The task is to pick from 12 crystals that contain zirconium the one whose shear modulus comes within 0.80 GPa of 27.16 GPa. Calculations with PET-MAD-S 1.6+D3(BJ) in UPET are run for one candidate at a time.

Earlier calculations give the volume per atom of each candidate, as listed in the table below.

```
candidate            volume per atom (Å³)
ZrHfSe4 (P-3m1)                    25.244
ZrHfBr3Cl5 (P1)                    29.358
ZrSe2 (CdI2 type)                  25.384
ZrSn3Se7S (Cm)                     25.700
ZrHfI8 (P2)                        40.118
CaZrS3 (R32)                       23.506
ZrSeS (P2/m)                       24.213
ZrTiCl8 (P2)                       26.085
ZrHf3Sn4S16 (P2/m)                 22.999
ZrSn3S8 (P-3m1)                    22.957
ZrTiPt2Si2 (Pmn2_1)                15.360
ZrSn3Se4S4 (P3m1)                  24.396
```

Earlier results for crystals that contain zirconium show that volume per atom and shear modulus mostly move in opposite directions, so that a larger volume per atom tends to go with a smaller value of shear modulus. We use this to guide the choice among the candidates.

Beginning with ZrSeS, we find 23.17 GPa. We are below the target and therefore move to a smaller volume per atom. For ZrHf3Sn4S16, at 22.999 Å³, we find 28.38 GPa. We are above the target and therefore move to a larger volume per atom. For CaZrS3, at 23.506 Å³, we find 27.18 GPa. The result meets the condition, so this is the crystal sought, found after three runs.